# Finding a crystal of the required band gap among crystals that contain strontium

Aim: find among 15 crystals that contain strontium one whose band gap is 1.20 eV, within 0.20 eV. Candidates are run one by one with HSE06@PBE in GPAW. The geometries used here come from an earlier relaxation with PBEsol. Below, for each candidate, is its mean atomic mass, which is known beforehand.

\begin{tabular}{lr}
\hline
candidate & mean atomic mass (u) \\
\hline
SrSnB2O6 (R-3) & 32.4 \\
SrCaSnPbO6 (I-4) & 55.0 \\
SrZr3Pb2O9 (Amm2) & 61.3 \\
Rb4SrMgZn2F12 (I4/mmm) & 40.6 \\
Ba3SrNb2O9 (P-3m1) & 55.3 \\
Sr2BiSbO6 (C2/m) & 60.2 \\
Sr2ZrO4 (I4/mmm) & 47.2 \\
Sr2HfPbO6 (Pmm2) & 65.7 \\
SrTaNO2 (Pmc2\_1) & 62.9 \\
SrHfTaNbO8 (Cm) & 55.7 \\
Sr2Zr7O16 (R-3) & 42.8 \\
Sr4Se3O (Pm-3m) & 75.4 \\
SrCaZr2O6 (Amm2) & 40.6 \\
Sr2TaGaO6 (P4/mcc) & 52.2 \\
K5BaSrSb3 (I-4m2) & 78.6 \\
\hline
\end{tabular}

Among crystals that contain strontium, a higher mean atomic mass has mostly gone with a smaller band gap in earlier results. The search uses this as a guide.

The calculation for Sr2ZrO4, the first candidate, gives 5.13 eV. Since that is too high, K5BaSrSb3 is run next for its higher mean atomic mass (78.6 u). It gives 1.13 eV. K5BaSrSb3 gives 1.13 eV, close enough to 1.20 eV. Search closed after two runs.